Which of 12 crystals that contain silicon has an elastic constant C12 of 37.09 GPa, within 4.00 GPa? The elastic constant C12 is calculated for one candidate at a time with PET-MAD-S 1.6 in UPET 0.3.1. The formation energy of each candidate, known from earlier calculations, is listed below.

```
candidate	formation energy (eV/atom)
Si7PbC8 (P3m1)	0.01
Si6GePb3 (R3m)	0.34
HfMoSiN (R3m)	-0.60
Si4GeC5 (P3m1)	-0.19
Si5Pb3 (P3m1)	0.32
Na2PtSi2 (P-3m1)	0.04
HfSi4GeN8 (R3m)	-0.91
TiAgPdSi (F-43m)	-0.24
Si9GeSn6 (R3m)	0.14
TaSi4C5 (P3m1)	-0.21
Ru4SiSn3 (R3)	-0.11
Si3Ge (P3m1)	0.01
```

Candidates are selected according to a trend among crystals that contain silicon: earlier results show that a higher formation energy mostly goes with a lower elastic constant C12. The first candidate, HfSi4GeN8, gives an elastic constant C12 of 136.12 GPa. The value is too high. Ru4SiSn3 is calculated next, because its formation energy of −0.11 eV/atom is higher. The result is 109.90 GPa. To lower the result, Si6GePb3, with a higher formation energy of 0.34 eV/atom, is calculated next: 38.08 GPa. This crystal meets the criterion, and the search concludes after three runs.